Using PBE in the unnamed plane-wave code, we searched among 14 crystals that contain aluminium for one whose density is 3.1 g/cm³, allowing a deviation of 0.2 g/cm³, and calculated the candidates one by one.

We started from the known mean atomic mass of all candidates, given in the table below.

```
candidate     structure  mean atomic mass (u)
Al2Tl              Pmmm                  86.1
AlGa2As3          P-6m2                  65.2
Al4B3P            Pm-3m                  21.4
Y2AlN3             P321                  41.1
SrAl3        Cu3Au type                  42.1
AlIn2N3            Cmmm                  49.8
Y3AlN4            Pm-3m                  43.7
ScAl2N3            R-3m                  23.5
Lu2Al      antifluorite                 125.6
AlGeSbH2           P2/m                  44.7
Ca2Al2O          P4/mmm                  30.0
AlO           CsCl type                  21.5
Al3Ag4           P6/mmm                  73.2
AlN            P4_2/mnm                  20.5
```

Since earlier work on crystals that contain aluminium found that a higher mean atomic mass usually accompanies a higher density, the candidates were chosen with this in mind.

1. A first calculation, for AlGa2As3, yielded a density of 3.4 g/cm³.
2. This is too high, so we turned next to a crystal with a lower mean atomic mass, namely AlIn2N3, whose mean atomic mass is 49.8 u. It gave 3.5 g/cm³.
3. The value for AlIn2N3 went the wrong way, contrary to the rule we had assumed, so other influences besides the mean atomic mass must play a part. We kept searching. Since the value lay above the target, the next candidate was SrAl3, which has a lower mean atomic mass of 42.1 u, and its calculation returned 3.1 g/cm³.

The target of 3.1 g/cm³ is therefore met by SrAl3, with a value of 3.1 g/cm³, and three runs were needed to find it.